### A search over biaxial strain in the (0001) plane for a chosen volume per atom of MgGeN2 (R3m)

For MgGeN2 (R3m), the question was at which biaxial strain in the (0001) plane its volume per atom would equal 12.487 Å³, to within 0.030 Å³. Runs with MACE-MPA-0+D3(BJ) in MACE 0.3.16 were made to answer it. The calculations were restricted to the settings -1.6, -0.8, 0, +0.8 and +1.6 %, and no other values were accessible.

The search began at 0 %, which gave 12.183 Å³. The value so far was too low. Since stretching a crystal usually gives it more volume, the next run used +1.6 %, which gave 12.504 Å³. Since this fell within the tolerance, the search stopped after two runs. According to an interpolation between the runs, exactly 12.487 Å³ corresponded to about +1.515 %.